Biaxial strain in the (0001) plane as a control of the volume per atom in ZnGeN2 (R-3m)

We determine the biaxial strain in the (0001) plane at which the volume per atom of ZnGeN2 (R-3m) reaches 9.41 Å³, within 0.03 Å³, using PBE calculations in CP2K. Calculations are available only at -3.6, -2.4, -1.2 and 0 %.

The calculation at 0 %, the starting point, gives 9.99 Å³. The value so far is too high. Since stretching a crystal usually gives it more volume, the next run used −2.4 %, which gave 9.60 Å³.

A straight line through the two most recent points meets the target near −3.6 %. The run at −3.6 %, the nearest possible setting, yields 9.41 Å³. This result lies within the tolerance, which ends the search after three runs.